### Going through crystals of four elements to match a band gap

Here we have 12 crystals of four elements, and we want the one whose band gap is 0.800 eV, give or take 0.200 eV. The band gap of each candidate gets calculated with PBE in GPAW, one after the other. These calculations start from structures relaxed earlier with another method, namely r2SCAN.

For every candidate, we already know the mean atomic mass, listed here:

```
candidate    structure  mean atomic mass (u)
Ba2TiPbO6       P4/mmm                 62.57
HfSnPb2O6         P4mm                 80.76
Zr3HfSi4S4        I4mm                 57.73
NaLaSn2O6        Fm-3m                 49.53
ZrTi2Pb3O9        Cmmm                 63.50
MgH4Cl2O2         C2/m                 14.58
Mg3ZnSe3S           Cm                 50.91
LuYSi2O7            C2                 39.28
NbWSiC            Pmm2                 79.21
Ba2SrSn3O9       P-3m1                 57.49
Cs2CdPbBr6      P4/mmm                106.49
MgCdHg8Se10       P3m1                126.56
```

Going by earlier results for crystals of four elements, those whose mean atomic mass is higher mostly have a band gap that is smaller. That steers the next pick.

Our first calculation is for ZrTi2Pb3O9, which comes to 1.978 eV. The result exceeds the target, and the search turns to a higher mean atomic mass. The choice is HfSnPb2O6, at 80.76 u, which yields 2.428 eV. That didn't go as expected. With HfSnPb2O6 we landed further from the target, so clearly the mean atomic mass isn't all that matters. Since the result is too high, the next candidate should have a higher mean atomic mass. We choose Cs2CdPbBr6, with 106.49 u, and obtain 0.713 eV. So the search is over, since this crystal is the one being looked for.